### Finding a crystal with a chosen maximum zone-centre phonon frequency without LO shift among crystals that contain tin

The question is which of 14 crystals that contain tin has a maximum zone-centre phonon frequency without LO shift of 840.5 cm⁻¹, within 30.0 cm⁻¹. The maximum zone-centre phonon frequency without LO shift is calculated with PBE in GPAW, one candidate at a time.

Here are the bulk moduli of the candidates, taken from calculations done before:

```json
[
  {"candidate": "Si5SnC6", "structure": "P31m", "bulk modulus (GPa)": 196},
  {"candidate": "SrSn2PbO6", "structure": "Fm-3m", "bulk modulus (GPa)": 147},
  {"candidate": "LiPd2Sn", "structure": "Heusler", "bulk modulus (GPa)": 108},
  {"candidate": "SnO2", "structure": "P4_2/mnm", "bulk modulus (GPa)": 176},
  {"candidate": "SrCaSn2O6", "structure": "Fm-3m", "bulk modulus (GPa)": 148},
  {"candidate": "ScAuSn", "structure": "half-Heusler", "bulk modulus (GPa)": 90},
  {"candidate": "SiSn", "structure": "P-3m1", "bulk modulus (GPa)": 50},
  {"candidate": "SnO2", "structure": "fluorite", "bulk modulus (GPa)": 191},
  {"candidate": "PtSn2", "structure": "fluorite", "bulk modulus (GPa)": 92},
  {"candidate": "HfSi2SnO8", "structure": "I-4m2", "bulk modulus (GPa)": 198},
  {"candidate": "BeSnAs2", "structure": "R3m", "bulk modulus (GPa)": 59},
  {"candidate": "Si6SnPb", "structure": "R3m", "bulk modulus (GPa)": 65},
  {"candidate": "Rb4SnS4", "structure": "P-43m", "bulk modulus (GPa)": 14},
  {"candidate": "LiScSn", "structure": "half-Heusler", "bulk modulus (GPa)": 53}
]
```

What helps in picking candidates is that, for crystals that contain tin, earlier results mostly pair a higher bulk modulus with a higher maximum zone-centre phonon frequency without LO shift. The first candidate is Rb4SnS4, and its maximum zone-centre phonon frequency without LO shift comes out at 311.5 cm⁻¹. The result is below the target, so I moved to a crystal with a higher bulk modulus, namely SrSn2PbO6 (147 GPa). That gives 768.8 cm⁻¹. Fitting a straight line to the last two results gives a bulk modulus of about 168 GPa. The remaining candidate closest to that is SnO2 (P4_2/mnm) (176 GPa), and it comes out at 711.7 cm⁻¹. With SnO2 (P4_2/mnm) the value went the wrong way, which shows that the bulk modulus is not the only factor. To bring the value up, the next candidate needs a higher bulk modulus. That is HfSi2SnO8, with 198 GPa, which gives 977.2 cm⁻¹. The linear estimate through the last two runs is a bulk modulus near 187 GPa. The best match left is SnO2 (fluorite), with 191 GPa, giving 508.1 cm⁻¹. We are below the target, so I chose Si5SnC6, which has a higher bulk modulus (196 GPa). The calculation gives 846.8 cm⁻¹. So this crystal is the one, found after six runs.